**What pressure gives TiAl (P4/mmm) the elastic constant C44 we want?**

We want the pressure at which TiAl (P4/mmm) has an elastic constant C44 of 141.94 GPa, to within 1.00 GPa, and we find it with PBEsol calculations in Quantum ESPRESSO. The choice is limited to the settings that can actually be calculated, namely 0, 2, 4, 6 and 8 GPa.

To begin with, a run at 4 GPa gives 132.08 GPa.

It is too low so far, but one run alone cannot tell us which way to move. A second run at 0 GPa gives 120.70 GPa.

The last two runs, joined by a straight line, reach the target at roughly 7.5 GPa. So the next run is at 8 GPa, the nearest setting available, giving 142.56 GPa.

With this result inside the tolerance, the search is complete after three runs.